Finding the strain along [100] under uniaxial stress that gives PbTiO3 (P4mm) the wanted mean nearest-neighbour distance

The question addressed here is at which strain along [100] under uniaxial stress the mean nearest-neighbour distance of PbTiO3 (P4mm) reaches 1.979 Å, within 0.001 Å, and calculations with Quantum ESPRESSO at the PBEsol level are used to answer it. In practice this question can only be addressed at -3.6, -2.4, -1.2 and 0 %, since these are the only settings at which runs are possible.

The opening run is made at −1.2 % and returns 1.984 Å. The result so far was too high, and since stretching a crystal usually moves its atoms apart, the next run used −3.6 %, which gave 1.975 Å.

A linear estimate based on the two latest runs gives roughly −2.5 %, and the calculation at the closest available setting, −2.4 %, returns 1.979 Å. The search is complete after three runs: −2.4 % gives 1.979 Å, which meets the target.